A screen of crystals that contain zinc by refractive index at 193 nm

Which of 16 crystals that contain zinc has a refractive index at 193 nm of 2.15, within 0.05? The refractive index at 193 nm is calculated for one candidate at a time. The calculations use PBEsol in GPAW 26.7.0. We start from known values. Earlier calculations give the band gap of all candidates, listed here.

```
candidate             band gap (eV)
Cu2ZnSnS4 (Ama2)               0.00
ZnCu2GeS4 (I-42m)              0.39
ZnIn2SnSb4 (I-42m)             0.00
ZnS (rock salt)                0.00
Mg3ZnS4 (P-43m)                2.86
ZnSiO3 (R3c)                   3.69
ZnSnP2 (I-42d)                 0.81
ZnPbSe2 (P4/mmm)               0.00
Zn2Cu4GeSnSe8 (Amm2)           0.00
Zn3PbSe4 (Pm-3m)               0.00
Ta2ZnO6 (P4_2/mnm)             2.82
ZnCdW2Se8 (P2)                 0.00
ZnSe (rock salt)               0.00
ZnCuAgSiSe4 (I-4)              0.25
ZnSiN2 (Pna2_1)                3.42
Zn2Cu4SiGeSe8 (Amm2)           0.00
```

The choice is guided by earlier results. In crystals that contain zinc, the band gap and the refractive index at 193 nm mostly rise together. A larger band gap points to a higher refractive index at 193 nm.

1. The search begins with Zn3PbSe4. The refractive index at 193 nm is 1.13.
2. The result is below the target. A crystal with a larger band gap is needed. Ta2ZnO6 has a band gap of 2.82 eV, and it gives 1.64.
3. Too low. The next candidate needs a larger band gap. That is ZnSiN2, at 3.42 eV. Its result is 2.89.
4. The last two results define a straight line. That line meets the target at a band gap near 3.06 eV. So Mg3ZnS4 is next, at 2.86 eV. It yields 2.13.

This crystal meets the target of 2.15. The search is complete.